Among 10 crystals with the Heusler structure that contain thallium, we look for a maximum zone-centre phonon frequency without LO shift of 321.3 cm⁻¹ within 9.0 cm⁻¹, running PBEsol calculations in VASP for one candidate at a time. Below, we list the mean atomic mass of each candidate, available before the search.

| candidate | mean atomic mass (u) |
|---|---|
| SrTlHg2 | 173.30 |
| MgSc2Tl | 79.65 |
| BaMg2Tl | 97.58 |
| Li2AlTl | 61.31 |
| Li2MgTl | 60.64 |
| La2MgTl | 126.63 |
| LiTl2Bi | 156.17 |
| LaTlHg2 | 186.12 |
| Lu2TlAg | 165.55 |
| Li2TlSb | 85.00 |

Among crystals with the Heusler structure that contain thallium, a higher mean atomic mass mostly goes with a lower maximum zone-centre phonon frequency without LO shift, according to earlier results. The search uses this to pick candidates.

The search begins with BaMg2Tl. Its maximum zone-centre phonon frequency without LO shift is 186.8 cm⁻¹. The result is too low, so we move to a crystal with a lower mean atomic mass: Li2MgTl, with 60.64 u. It gives 321.8 cm⁻¹. This is the crystal in question, and the search ends after two runs.